Exercise: which of 8 sheets that contain niobium has a density of states near the Fermi level of 1.149 states/eV per atom, within 0.030 states/eV per atom? The density of states near the Fermi level is calculated with LDA in Quantum ESPRESSO 7.5, one candidate at a time. Start with what is known. Earlier calculations give the following mean nearest-neighbour distances for the candidates.

```
candidate          form  mean nearest-neighbour distance (Å)
TaNbSe2S2  single layer                                2.482
NbS2           4 layers                                2.449
NbWMoS6    single layer                                2.386
NbSe2          3 layers                                2.570
TiNbSe         2 layers                                2.617
NbTe2      single layer                                2.774
NbSnSe2S2  single layer                                2.497
NbTeSe     single layer                                2.635
```

For sheets that contain niobium, earlier results link the two properties: a larger mean nearest-neighbour distance mostly comes with a higher density of states near the Fermi level. This tells us which candidate to try. The search begins with TiNbSe, which gives 0.604 states/eV per atom. The result lies below the target. So we turn to NbTe2, which has a larger mean nearest-neighbour distance of 2.774 Å. Its value is 1.141 states/eV per atom. This crystal meets the target of 1.149 states/eV per atom. We stop after two runs.